This memo sets out a search among 8 lead-doped crystals for a substitution energy of 2.67 eV within 0.20 eV, calculating one candidate at a time with PBE in the unnamed code.

For each candidate, the distance to the site's neighbours from previous calculations is tabulated below.

```
candidate   crystal structure                      defect  mean distance to neighbours (Å)
Co2NiS4              I4_1/amd  Pb-doped, cell of 28 atoms                           2.6194
AlGa3As2P2                 Cm  Pb-doped, cell of 32 atoms                           2.7174
Sc3GaO6                   R-3  Pb-doped, cell of 40 atoms                           2.3209
InAgSe2                 I-42d  Pb-doped, cell of 32 atoms                           2.9629
Al5Mo                    R-3c  Pb-doped, cell of 36 atoms                           2.9099
AlGaO3                    R3c  Pb-doped, cell of 40 atoms                           2.2651
ScPO4                     I-4  Pb-doped, cell of 24 atoms                           2.2662
AlGa5N6                  P3m1  Pb-doped, cell of 48 atoms                           2.2204
```

Past results for lead-doped crystals suggest that a larger distance to the site's neighbours mostly means a lower substitution energy, and this is used to guide the search. We began with Pb-doped ScPO4, which gives 7.56 eV. Being too high, this points towards a larger distance to the site's neighbours. The candidate Pb-doped Al5Mo, with a distance to the site's neighbours of 2.9099 Å, gives 2.51 eV. The result lies within tolerance of the target of 2.67 eV, so the search closes with this crystal.